Searching crystals of space group R3m for a target maximum zone-centre phonon frequency without LO shift

Here 12 crystals of space group R3m are checked one at a time for a maximum zone-centre phonon frequency without LO shift of 355 cm⁻¹, to within 20 cm⁻¹, using MACE-MPA-0 in MACE 0.3.16. From earlier calculations, we already know the bulk modulus of every candidate. The table lists them.

```
candidate   bulk modulus (GPa)
AgSnTeSe                 48.01
MgCuO2                  118.80
CoNi3Cu4                164.70
AlGa7P6N2                88.59
HfTi4Cr2N7              229.72
Li2Ga2CdSn               35.24
InCdSbS                  43.14
Al3GaInN5               173.81
Mg2Pb3SeS4               54.64
Ga4InSbP4                66.32
MgGeN2                  123.06
Mg4CdTe5                 34.12
```

We can use a trend seen before in crystals of space group R3m: a higher bulk modulus mostly comes with a higher maximum zone-centre phonon frequency without LO shift. It points to the next candidate.

1. First up is Mg4CdTe5, with a maximum zone-centre phonon frequency without LO shift of 249 cm⁻¹.
2. The value falls short, so we pick Ga4InSbP4, with a higher bulk modulus of 66.32 GPa. Its result is 352 cm⁻¹.

This is the one. No further candidates are needed.